Our task is to find, among 12 crystals of space group R3m that contain sulfur, a crystal with an elastic constant C12 of 53.40 GPa, within 0.60 GPa. Each candidate gets its own PET-OMAD-S calculation in UPET. From earlier calculations we already have the mean nearest-neighbour distance of each candidate, and we put them in a table.

```
candidate   mean nearest-neighbour distance (Å)
Sn4Se3S5                                  2.610
In2CS                                     2.275
ZnHgTeS                                   2.448
NaBS2                                     2.045
Zn3Cd2SeS4                                2.367
ZnBeS2                                    2.150
Pb4Te2SeS                                 2.918
ZnIn4As4S                                 2.548
Mg4TeSeS2                                 2.513
BeHg3SeS3                                 2.368
Mg3BeSeS3                                 2.330
Mg2Zn3SeS4                                2.355
```

We lean on a trend from earlier results. In crystals of space group R3m that contain sulfur, the ones with a larger mean nearest-neighbour distance mostly show a lower elastic constant C12, and that tells us where to look.

Our first calculation, for Sn4Se3S5, gives an elastic constant C12 of 22.53 GPa. That lands too low. We choose In2CS, which has a smaller mean nearest-neighbour distance of 2.275 Å, and get 53.38 GPa. This crystal fits 53.40 GPa, and the search ends here after two runs.